# Locating a desired bulk modulus among crystals of space group R3m

To find a crystal with a bulk modulus of 134.14 GPa (tolerance 4.00 GPa) among 10 crystals of space group R3m, we calculated candidates individually with MACE-MPA-0 in MACE 0.3.16.

For each candidate, the table below lists the mean nearest-neighbour distance from earlier calculations.

| candidate | mean nearest-neighbour distance (Å) |
|---|---|
| Mg2Pb3SeS4 | 2.817 |
| MoSiC2 | 1.928 |
| In4As3P | 2.642 |
| TlAuP2 | 2.475 |
| AlIn4N5 | 2.094 |
| Mg2ZnBeTe4 | 2.643 |
| Hf2NiPtSn2 | 2.648 |
| V2MnCoAs2 | 2.374 |
| HfTiC | 2.176 |
| HfVSiC | 2.252 |

For crystals of space group R3m, earlier results indicate that the bulk modulus is mostly lower where the mean nearest-neighbour distance is larger. This served as a guide in the search.

With Mg2ZnBeTe4 as the first candidate, the bulk modulus is 45.94 GPa.

Next, HfTiC was chosen for its smaller mean nearest-neighbour distance of 2.176 Å, since the previous value was too low. It yields 143.07 GPa.

Following the linear estimate of about 2.219 Å for the mean nearest-neighbour distance, the next candidate was HfVSiC (2.252 Å), which yields 134.25 GPa.

This crystal is therefore the one sought, and the search ended after three runs.